Finding the biaxial strain in the (0001) plane that gives BN (R3m) a chosen minimum direct gap

For BN (R3m), we look for the biaxial strain in the (0001) plane that gives a minimum direct gap of 3.96 eV, to within 0.01 eV. Each run is a GFN1-xTB calculation in tblite 0.8.0. Only the settings -1, 0, +1 and +2 % are open to calculation, and no values in between can be tried.

We begin at +2 % and obtain 3.89 eV. Starting at an end of the range gave a value that was too low. That leaves a single direction to search in, and the next choice is 0 %. It yields 4.04 eV. A straight line through the last two runs reaches the target at about +1.1 %. The nearest setting available is +1 %, which gives 3.96 eV. That is close enough to the target of 3.96 eV, so we stop.